I looked for a crystal among 16 crystals of space group C2/m whose formation energy is -0.8719 eV/atom, allowing 0.0500 eV/atom either way, using r2SCAN in VASP on one candidate at a time.

The mean nearest-neighbour distance of each candidate is known from earlier calculations:

```
candidate   mean nearest-neighbour distance (Å)
YAl5N6                                     2.03
ZrTa5C6                                    2.23
IrRu3O8                                    1.94
NbAs2                                      2.61
TiTa2Al9                                   2.70
AlGaSe3                                    2.43
Zr2NbWC4                                   2.24
TaSeN                                      2.12
TiW3                                       2.71
MgVSe2                                     2.69
Ta3Mo4                                     2.74
KTlPb2I6                                   3.29
Hf3Ti2NbN6                                 2.18
Sn6Te5Se                                   3.10
Sc2GaInN4                                  2.21
Hf8C3N3                                    2.23
```

For crystals of space group C2/m, earlier results suggest that the formation energy is mostly higher when the mean nearest-neighbour distance is larger. I pick the next candidate with this in mind. The first candidate is YAl5N6, and its formation energy comes out as -1.3984 eV/atom. Too low, so I move to a larger mean nearest-neighbour distance and pick AlGaSe3 (2.43 Å). The result is -0.7750 eV/atom. The last two results define a straight line that reaches the target at a mean nearest-neighbour distance of about 2.37 Å. Of the candidates not yet calculated, Zr2NbWC4 (2.24 Å) is closest, and its result is -0.7231 eV/atom. Against the rule of thumb, Zr2NbWC4 takes the value further from the target. So the mean nearest-neighbour distance is not the only factor, and the search continues. To bring the value down I go to a smaller mean nearest-neighbour distance: TaSeN at 2.12 Å gives -0.8648 eV/atom. I stopped here, since this crystal fits the target of -0.8719 eV/atom.